## Selecting from crystals of space group Cmmm by formation energy

The task is to find, among 15 crystals of space group Cmmm, one whose formation energy is -0.499 eV/atom within 0.100 eV/atom. Calculations use LDA in VASP, one crystal at a time. The table gives the known mean atomic mass for every candidate.

```
candidate   mean atomic mass (u)
Sc7BN8                        27
CoNi2Si6                      38
Ga2HgAs2                      98
CuRu                          82
Ag3Pd                        108
CoPdIr2Si8                    65
FeRu                          78
Ni2Pt                        104
TaRuO4                        58
NbRuW2O8                      57
LiAg3                         83
Ag2AuSn3                     128
Sc7InN8                       34
Ga2CdAs2                      80
TiIrO4                        51
```

Among crystals of space group Cmmm, a higher mean atomic mass has mostly gone with a higher formation energy in earlier results, and the choice follows this. Ni2Pt is run first and yields -0.058 eV/atom. That is too high, so a crystal with a lower mean atomic mass is next: Ga2HgAs2, at 98 u. It gives 0.062 eV/atom. The rule of thumb fails for Ga2HgAs2, whose result moved off target. Since mean atomic mass is not all that counts, more candidates follow. We are above the target, so we move to a lower mean atomic mass and take LiAg3 (83 u). The result is -0.127 eV/atom. The last two results, on a straight line, call for a mean atomic mass near 53 u. TiIrO4 comes closest with 51 u and gives -2.259 eV/atom. A linear estimate gives a mean atomic mass of about 77 u. The closest remaining candidate is FeRu, at 78 u, with 0.348 eV/atom. A straight line through the last two results puts the target at a mean atomic mass of about 69 u. Of those left, CoPdIr2Si8 comes nearest (65 u) and gives -0.514 eV/atom. This is the crystal the search was for, and no further candidate is checked.